Among 11 crystals that contain sulfur, a crystal is sought with a minimum direct gap of 2.646 eV, within a tolerance of 0.090 eV. The minimum direct gap of each candidate is calculated in turn with PBEsol, using PySCF. The structures used here are those obtained from a previous relaxation with PBE. The table below gives the mean atomic mass of every candidate, which is known in advance.

| candidate | mean atomic mass (u) |
|---|---|
| SnPb5Se2S4 (C2/m) | 120 |
| TaCu3S4 (P-43m) | 62 |
| CdPbS2 (Pmn2_1) | 96 |
| HfS2 (I-42d) | 81 |
| ZnHgS2 (P3m1) | 83 |
| CdS (P6_3mc) | 72 |
| Pb4Te2SeS (Pmm2) | 149 |
| Cd2PbSeS2 (P3m1) | 96 |
| Al2S3 (R-3c) | 30 |
| Zn2SeS (P6_3mc) | 60 |
| Cd2SeS (P3m1) | 84 |

Earlier results for crystals that contain sulfur show that those with a higher mean atomic mass mostly have a smaller minimum direct gap, and this guides the choice of candidates.

For SnPb5Se2S4, the first candidate, the calculation yields 0.164 eV. Since the value falls short of the target, the next candidate should have a lower mean atomic mass. The choice falls on Al2S3 (30 u), which gives 2.664 eV. This identifies the crystal sought, and the search concludes after two runs.